Finding the strain along [0001] under uniaxial stress that gives Si2GeC (R3m) a chosen Fermi velocity

The task is to find the strain along [0001] under uniaxial stress at which Si2GeC (R3m) has a Fermi velocity of 6.39 ×10⁵ m/s, give or take 0.06 ×10⁵ m/s. We use PBE in the unnamed plane-wave code and try one setting after another. Only -3, -1.5, 0 and +1.5 % are available as settings for the runs, and any answer must be chosen from among them.

A first run at -1.5 % gives us 6.68 ×10⁵ m/s.
The value is above the target. Since one run does not show the direction, we try +1.5 % next and get 7.63 ×10⁵ m/s.
From a linear estimate based on the latest two runs, the target should be reached at about -2.4 %. We choose -3 % as the nearest setting and obtain 6.38 ×10⁵ m/s.
This is close enough to 6.39 ×10⁵ m/s to count as a match, so no further runs are needed. In total we made three runs.

All the runs from this walk-through are gathered in the next table, listed from first to last.

| strain (%) | mean Fermi velocity (×10⁵ m/s) |
|---|---|
| -1.5 | 6.68 |
| 1.5 | 7.63 |
| -3 | 6.38 |